**Finding the strain along [001] under uniaxial stress at which LiI (rock salt) has the desired volume per atom**

Calculations with PBEsol, run in ABINIT, are used to find the strain along [001] under uniaxial stress that gives LiI (rock salt) a volume per atom of 25.61 Å³ within 0.03 Å³. Calculations are possible at -2, -1, 0, +1 and +2 % and at no other settings.

The initial run at 0 % gives a value of 25.77 Å³. As stretching a crystal usually gives it more volume, and the present result is too high, the setting -2 % lies on the appropriate side. Its run gives 25.50 Å³. The last two runs, joined by a straight line, point to about -1.2 %. At -1 %, the nearest setting available, the result is 25.63 Å³. The target is 25.61 Å³, and this result falls within the tolerance. The search ends after three runs.